The aim is to find the pressure at which the lattice parameter c of TaNb2GeO8 (Pmm2) equals 9.96 Å, within a tolerance of 0.02 Å. The calculations use PBEsol in VASP. The set of settings at which calculations were possible is limited to 0, 2, 4 and 8 GPa.

A first run is made at 0 GPa, giving 10.32 Å.

The search has so far produced a value that is too high. As pressure usually shortens the lattice parameters, the next run is made at 4 GPa, which returns 10.13 Å.

A straight line through the preceding two runs meets the target at approximately 7.6 GPa. Since 8 GPa is the nearest setting available, the calculation is made there, giving 9.95 Å.

The target is thus reached within the tolerance, and the search ends here.